The question in this section is which of 11 crystals that contain tin has a Grüneisen parameter of 1.76, to within 0.05. The Grüneisen parameter was calculated one candidate at a time with PBEsol in Quantum ESPRESSO. The following table shows the shear modulus of each candidate, which was obtained in earlier calculations.

| candidate | structure | shear modulus (GPa) |
|---|---|---|
| LiMgPdSn | F-43m | 41.6 |
| SnC | zinc blende | 88.2 |
| PtSn | NiAs type | 47.8 |
| Nb6IrSn | Pm-3 | 84.9 |
| AuSn | NiAs type | 23.7 |
| Nb6SnSb | Pm-3 | 67.0 |
| SiSn | zinc blende | 38.4 |
| LiPd2Sn | Heusler | 24.8 |
| PbSnS2 | R-3m | 33.8 |
| Li2AgSn | F-43m | 27.4 |
| Sn3PbO8 | Immm | 73.9 |

Among crystals that contain tin, previous results show that the Grüneisen parameter is mostly smaller where the shear modulus is higher, so the choice was guided by the shear modulus. The search started with PtSn, giving a Grüneisen parameter of 2.02. As this is too high, a crystal with a higher shear modulus was needed, and Nb6SnSb, at 67.0 GPa, gives 1.74. This lies close enough to the target of 1.76, so the search ended with this crystal after two runs.